The task is to pick, from 14 crystals of four elements, the one whose maximum zone-centre phonon frequency without LO shift is 420 cm⁻¹ within 20 cm⁻¹. We work through the candidates one by one, using MACE-MPA-0+D3(BJ) in MACE. Here is the bulk modulus for each candidate, as found in earlier calculations.

| candidate | structure | bulk modulus (GPa) |
|---|---|---|
| Ca2TaBiO6 | C2/m | 139 |
| Li2NbBiO6 | R-3 | 127 |
| BiSbTeSe2 | R3m | 37 |
| ScGaCu2O4 | P-3m1 | 131 |
| BaLi2Ta2O7 | I4/mmm | 112 |
| BaSrHf2O6 | Fm-3m | 168 |
| AlGaCu2O4 | P-3m1 | 163 |
| NaTiCuN2 | P-4m2 | 74 |
| BeCd2HgS4 | Pmm2 | 61 |
| YGaCO | P6_3mc | 145 |
| YNbSi2O8 | I-4m2 | 195 |
| Al2Ga2Sb3P | Pm | 63 |
| Mg2Ga2Te2S3 | P-3m1 | 39 |
| Sr2HfSnO6 | P4/m | 152 |

For crystals of four elements, earlier results suggest that a higher bulk modulus usually goes with a higher maximum zone-centre phonon frequency without LO shift. This helps us decide which candidate to try.

The first candidate is AlGaCu2O4, and its maximum zone-centre phonon frequency without LO shift comes out as 748 cm⁻¹. To bring the value down toward the target, we try NaTiCuN2, with a lower bulk modulus of 74 GPa. The result is 507 cm⁻¹. A linear estimate from the last two results suggests a bulk modulus of about 42 GPa. Among the crystals still left, Mg2Ga2Te2S3 is nearest, at 39 GPa. Its result is 423 cm⁻¹. This is within the tolerance of the target, so this crystal is the one we were looking for.